The question was at which strain along [100] under uniaxial stress the mean nearest-neighbour distance of Ni8W (I4/mmm) reaches 2.4483 Å, within 0.0030 Å. It was answered by calculations with HSE06 in the unnamed plane-wave code. The answer has to be looked for among -2.4, -1.2, 0, +1.2 and +2.4 %, since runs are possible at these settings only.

First, a run at +1.2 % was made, giving 2.4781 Å. So far the value is too high. The next setting, −1.2 %, was picked on the side indicated by the fact that stretching a crystal usually moves its atoms apart, and it gave 2.4480 Å. With this result the target of 2.4483 Å is reached within the tolerance, and the search was ended after two runs. Exactly 2.4483 Å would be obtained at about −1.18 %, as estimated by interpolation between the runs.